# Candidate search for a specified mean nearest-neighbour distance among crystals of space group Pnnm

This search looked for a crystal among 9 crystals of space group Pnnm whose mean nearest-neighbour distance was 2.27 Å to within 0.04 Å. Each candidate was calculated separately with PBE+D3(BJ) in VASP.

Values of mean atomic mass, available in advance for all candidates, are listed here.

| candidate | mean atomic mass (u) |
|---|---|
| RuS2 | 55 |
| Sb2Se3 | 96 |
| GaTeCl | 78 |
| P2TeO8 | 29 |
| CaBr2 | 67 |
| CuS2 | 43 |
| AlHO2 | 15 |
| RuSe2 | 86 |
| MnO2 | 29 |

For crystals of space group Pnnm, earlier results indicated that mean nearest-neighbour distance mostly rose with mean atomic mass, with a higher mean atomic mass giving a larger mean nearest-neighbour distance. Candidates were chosen accordingly.

1. The search began with CuS2, whose mean nearest-neighbour distance came out as 2.16 Å.
2. To bring the value up toward the target, RuS2 was taken next for its higher mean atomic mass of 55 u. The result was 2.26 Å.

The tolerance was met with this crystal, and the search ended.